**Screening crystals that contain cadmium for a target formation energy**

The task was to identify which of 13 crystals that contain cadmium has a formation energy of -0.86 eV/atom within 0.07 eV/atom. The formation energy was computed successively for individual candidates with PBE in Quantum ESPRESSO 7.5.

Below, each candidate is listed together with its known mean atomic mass.

\begin{tabular}{lrr}
\hline
candidate & structure & mean atomic mass (u) \\
\hline
Mg2ZnCdSe4 & Pm & 67.79 \\
V2ZnCdO7 & C2 & 35.61 \\
BeCd2SeS2 & P3m1 & 62.82 \\
Sr2Cd5Ni5 & P-6m2 & 85.90 \\
BeCd2HgS4 & Pm & 70.33 \\
Mn2ZnCdSe4 & Pm & 75.44 \\
Zn4CdSeS4 & R3m & 58.11 \\
CdCo2O4 & spinel & 42.04 \\
CdCo2O3 & I-4m2 & 46.38 \\
MnCdPI & P3m1 & 81.31 \\
CdW2SnO8 & P2 & 60.57 \\
CdCoO3 & Pnma & 43.87 \\
Cd7Se5S2 & Immm & 88.99 \\
\hline
\end{tabular}

Among crystals that contain cadmium, a higher mean atomic mass has mostly been found together with a higher formation energy in earlier results, and the selection of candidates was guided accordingly. The first candidate, V2ZnCdO7, gives a formation energy of -1.99 eV/atom. The value lies below the target. The next candidate, BeCd2HgS4, has a higher mean atomic mass of 70.33 u and gives -0.56 eV/atom. A straight line through the two most recent results meets the target at a mean atomic mass near 63.05 u. The nearest remaining candidate, BeCd2SeS2 with 62.82 u, gives -0.65 eV/atom. Linear estimation from the two most recent results points to a mean atomic mass of about 45.30 u. Among the remaining crystals, CdCo2O3, with 46.38 u, is closest and gave -0.72 eV/atom. As the result exceeds the target, we turned to a crystal with a lower mean atomic mass, namely CdCo2O4 (42.04 u), which yields -1.05 eV/atom. Fitting a straight line to the last two points, the target corresponds to a mean atomic mass near 44.54 u. CdCoO3, at 43.87 u, is the nearest candidate left and yields -0.82 eV/atom. This agrees with the target of -0.86 eV/atom within the tolerance, so this crystal is the one sought, identified after six runs.